**Finding the pressure at which In8As7P (I-42m) reaches a target density**

The task is to bring the density of In8As7P (I-42m) to 5.485 g/cm³, within 0.009 g/cm³, by changing the pressure. Each run is a MACE-MPA-0+D3(BJ) calculation in MACE 0.3.16. The available settings are 0, 0.5, 1 and 2 GPa. Runs at any other setting are not possible.

We begin with 0 GPa and obtain 5.400 g/cm³.

The last run gives a value that is too low. The next setting follows from the fact that pressure raises the density. It is 1 GPa, and it gives 5.488 g/cm³. The result lies within the tolerance of the target value. We stop.